Screening crystals that contain indium for a target minimum direct gap

I ask which of 14 crystals that contain indium has a minimum direct gap of 2.55 eV, within 0.10 eV, and calculate the minimum direct gap for one candidate at a time with PBE in Quantum ESPRESSO. The structures used here had been relaxed beforehand with PBEsol, not with the method of the calculations themselves.

I list the candidates with their mean atomic mass, which is known in advance.

| candidate | mean atomic mass (u) |
|---|---|
| LiInO2 (R-3m) | 38.4 |
| Al2InN3 (I4/mmm) | 35.1 |
| GaIn2BiO6 (R3) | 60.4 |
| InAlN2 (R-3m) | 42.5 |
| AlInP2 (R3m) | 50.9 |
| YInN2 (R-3m) | 57.9 |
| In2O3 (P-3m1) | 55.5 |
| AlIn2SbP2 (Imm2) | 73.4 |
| Al5In2P7 (R3m) | 41.5 |
| YGa2InO6 (R3) | 43.9 |
| Ga2InN3 (I-4m2) | 49.4 |
| In3AsP2 (P3m1) | 80.2 |
| In4SeS3 (Pm) | 79.3 |
| ScGaIn2O6 (P-6m2) | 44.0 |

In earlier results for crystals that contain indium, crystals with a higher mean atomic mass mostly had a smaller minimum direct gap. I rely on this when picking the next candidate.

Beginning with In3AsP2, I get 0.21 eV. To bring the value up I take InAlN2, whose mean atomic mass of 42.5 u is lower. It yields 2.32 eV. A linear estimate from the last two results places the target near a mean atomic mass of 38.4 u. The closest remaining candidate is LiInO2 (38.4 u). It gives 2.58 eV. This is the crystal I was looking for.